## Finding the biaxial strain in the (100) plane that gives ZrSi5N8 (Pm) the wanted volume per atom

The question here is at which biaxial strain in the (100) plane the volume per atom of ZrSi5N8 (Pm) reaches 11.90 Å³, within 0.02 Å³. I answer it with calculations using GFN1-xTB in tblite. For reference, the settings that can be run are -2.4, -1.6, -0.8 and 0 %. Values in between cannot be computed directly.

I start at 0 %, which gives 12.01 Å³. The value so far is too high. Since stretching a crystal usually gives it more volume, the next run moves to -1.6 %, which gives 11.79 Å³. From the last two runs, a linear estimate gives -0.80 %. The closest setting available is -0.8 %, and it gives 11.91 Å³. That is close enough to the target of 11.90 Å³, and the search stops after three runs.

The runs described so far are listed below in the order in which they were done.

\begin{tabular}{lr}
\hline
strain (\%) & volume per atom (Å³) \\
\hline
0 & 12.01 \\
-1.6 & 11.79 \\
-0.8 & 11.91 \\
\hline
\end{tabular}